**Finding the biaxial strain in the (001) plane at which InFeCo2 (Heusler) reaches a target volume per atom**

The volume per atom of InFeCo2 (Heusler) depends on the biaxial strain in the (001) plane. Using PBEsol in SIESTA, we search for the setting that brings it to 13.13 Å³, within 0.02 Å³. Calculations can be carried out only at the following settings: -1.5, 0, +1.5 and +3 %.

At 0 %, the calculation yields 12.82 Å³. It is known that stretching a crystal usually gives it more volume. With the present value too low, the search therefore continues with +1.5 %, and the result is 12.95 Å³.

According to a straight line through the last two points, the target lies at roughly +3.6 %. At +3 %, the nearest available setting, the value is 13.12 Å³. This agrees with the target of 13.13 Å³ within the tolerance, which concludes the search after three runs.